Here we search 12 crystals that contain phosphorus for one with an effective hole mass of 0.43 mₑ, with a tolerance of 0.01 mₑ. Each step is a PBEsol calculation in Quantum ESPRESSO for a single candidate. Here is the band gap for each candidate, as found in earlier calculations.

\begin{tabular}{lr}
\hline
candidate & band gap (eV) \\
\hline
Ga3In3AsP5 (P3m1) & 0.57 \\
AlGa5In2P8 (P3m1) & 0.67 \\
Al7As6P (R3m) & 1.28 \\
Mg2SiGeP4 (I-4) & 1.29 \\
In7AsP6 (Cm) & 0.39 \\
Al3Ga2P4N (Imm2) & 0.65 \\
Al3Ga2As3P2 (Imm2) & 1.28 \\
AlIn4AsP4 (R3m) & 0.48 \\
AlGa3In2P6 (P3m1) & 0.77 \\
Ga5In2P7 (R3m) & 0.93 \\
CaMg2BiP (P3m1) & 0.60 \\
Al6P5N (P31m) & 1.41 \\
\hline
\end{tabular}

Among crystals that contain phosphorus, earlier results show that the effective hole mass is mostly larger when the band gap is larger. This guides our choice of candidate. To begin, we take Ga3In3AsP5, which gives 0.14 mₑ. To bring the value up toward the target, we try Al6P5N, with a larger band gap of 1.41 eV. The result is 0.43 mₑ. This crystal matches the target closely enough, and the search is complete.